At which share of B replaced by Al does the lattice parameter c of InBAs2 (R3m) come to 6.8937 Å, within 0.0100 Å? Calculations with LDA, run in SIESTA 5.4.2, are used to answer this. Runs are restricted to the settings 0, 33.3, 66.7 and 100 %.

At 100 %, the first result is 7.1805 Å. The result from the first run, made at one end of the settings, is too high. The search is thus confined to one side, and 66.7 % follows. The value obtained is 7.0250 Å. A straight line through the last two runs reaches the target at about 39 %. The nearest available setting, 33.3 %, gives 6.9236 Å. The last change moved toward the target without reaching it. At 0 %, further along, 6.8491 Å is obtained. The results of 0 % and 33.3 %, two neighbouring settings, lie on either side of 6.8937 Å. Neither is within the tolerance, so no setting is found. The nearer result is that of 33.3 %, 6.9236 Å. Interpolating linearly gives an estimate of about 20 %.